This entry searches 11 crystals of space group Cmcm for a volume per atom of 16.2 Å³, within 0.8 Å³. Each candidate is calculated in turn with PBE in SIESTA 5.4.2. Known values of mean atomic mass for the candidates:

| candidate | mean atomic mass (u) |
|---|---|
| Na3HfF8 | 33 |
| Y3ReO8 | 48 |
| WO3 | 58 |
| K2CuSb | 66 |
| MoB | 53 |
| BaGe | 105 |
| Li2ZnGe | 38 |
| NaVNiO4 | 28 |
| Au2PbP2 | 133 |
| InCd2O | 89 |
| NaFeF3 | 27 |

Earlier data on crystals of space group Cmcm link the mean atomic mass to the volume per atom. A higher mean atomic mass there mostly means a larger volume per atom. This directs the search.

Starting with Au2PbP2 gives 21.6 Å³. The result is above the target. The next candidate should have a lower mean atomic mass. BaGe, at 105 u, gives 34.0 Å³. The run for BaGe went the wrong way. The mean atomic mass evidently does not settle the outcome by itself. Since the result exceeds the target, the next candidate should have a lower mean atomic mass. Na3HfF8, at 33 u, is selected and yields 15.8 Å³. This crystal is the one sought. The search ends.